Which of 11 crystals that contain zinc has a Young's modulus of 61.9 GPa, within 4.0 GPa? To find out, the Young's modulus was calculated for one candidate after another with SevenNet-0 in SevenNet 0.13.0.

The table below lists the formation energy of each candidate, taken from earlier calculations.

```
candidate           formation energy (eV/atom)
ZrZn3 (Cu3Au type)                       -0.26
Zn2SiO4 (Cmmm)                           -1.83
Na2ZnSnO4 (C2/m)                         -1.66
ZnAgAsO4 (I-4)                           -1.11
MgZn2CdO4 (Ima2)                         -1.61
ZnCuO2 (P4/mmm)                          -0.88
MgZn2CdS4 (P3m1)                         -0.90
ZnGeAsP (R3m)                            -0.12
MgZn6O7 (Cm)                             -1.64
MgZnCu2O4 (P3m1)                         -1.25
ZnAg2PbS4 (I-42m)                        -0.26
```

The choice of candidates was guided by earlier results for crystals that contain zinc, in which a higher formation energy is mostly accompanied by a lower Young's modulus.

The calculation for Zn2SiO4, the first candidate, gives 130.6 GPa. Since the result is too high, I moved to ZnCuO2, whose formation energy is higher at -0.88 eV/atom, and this gives 61.9 GPa. The result is within the tolerance of the target, which means this is the crystal being looked for. The search took two runs.